# Selecting from crystals of three elements a crystal with a wanted band gap

Which of these 16 crystals of three elements reaches a band gap of 2.487 eV, within 0.100 eV? Candidates are calculated singly with LAK in VASP. The structures had been relaxed beforehand with a different method, PBE. The mean atomic mass of each candidate is already known:

| candidate | mean atomic mass (u) |
|---|---|
| AlRhRu (I4mm) | 76.99 |
| Zr6CN5 (P-3m1) | 52.45 |
| InBP2 (P-4m2) | 46.89 |
| AlH3S3 (P2_12_12_1) | 18.03 |
| GaAlP2 (R3m) | 39.66 |
| TiWO5 (Pmma) | 44.53 |
| LiTlBr2 (P4/mmm) | 92.78 |
| Mn4Zn3Au (P4/mmm) | 76.61 |
| Nb2MnFe (P4/mmm) | 74.15 |
| FeSbAs (Pmn2_1) | 84.18 |
| SrZrO3 (I4/mcm) | 45.37 |
| Hf3Si3N8 (R-3m) | 52.27 |
| Zn2As2O7 (C2/m) | 35.69 |
| Mg3PbS4 (Pm-3m) | 51.04 |
| NiRuSi4 (P4/mmm) | 45.35 |
| NbW2Mo (Pmmm) | 139.13 |

Earlier results for crystals of three elements show mean atomic mass and band gap mostly moving in opposite directions: a higher mean atomic mass, a smaller band gap. The next candidate is chosen accordingly.

1. We start with Mn4Zn3Au: 0.000 eV.
2. The result is below the target, so we move to a lower mean atomic mass and take AlH3S3, at 18.03 u. Result: 3.421 eV.
3. Linear estimate from the last two results: a mean atomic mass of about 34.02 u. The closest remaining candidate is Zn2As2O7, at 35.69 u. It gives 2.535 eV.

The search ends here: this crystal is the one sought, after three runs.